Calculations in CP2K 2026.2 with LDA give the band gap of one candidate at a time. The search covers 11 crystals of space group Cm that contain selenium. The target is 1.10 eV, within 0.04 eV. Each candidate has a known formation energy. These values come from earlier calculations and are listed below.

```
candidate      formation energy (eV/atom)
Al3GaSe6                          -0.7477
GeSn2Te3Se                        -0.1489
Sb2As2Te5Se                       -0.0297
Ga2Se3S2                          -0.4092
Cd4TeSe2S                         -0.4999
InSb3Te5Se                        -0.1080
Mg7HgSe2S6                        -1.2241
Ge4Sn2Te3Se3                      -0.1765
Zn2CdTe2Se                        -0.4632
TiSn3Te2Se2S4                     -0.5235
BiSb3Te5Se                        -0.0886
```

A rule from earlier results applies to crystals of space group Cm that contain selenium. Those with a higher formation energy mostly have a smaller band gap. So the formation energy guides the choice.

We start with Ga2Se3S2. The result is 0.88 eV. The value is below the target. Next is Cd4TeSe2S, with a lower formation energy of -0.4999 eV/atom. It gives 0.18 eV. For Cd4TeSe2S, the value went the wrong way. So formation energy alone does not decide the result. We continue. To bring the value up toward the target, we try a lower formation energy. Mg7HgSe2S6, at -1.2241 eV/atom, gives 1.75 eV. Too high. We move to a higher formation energy and pick Al3GaSe6 (-0.7477 eV/atom). The result is 1.07 eV. This is close enough to 1.10 eV. The answer is Al3GaSe6, with 1.07 eV, after four runs.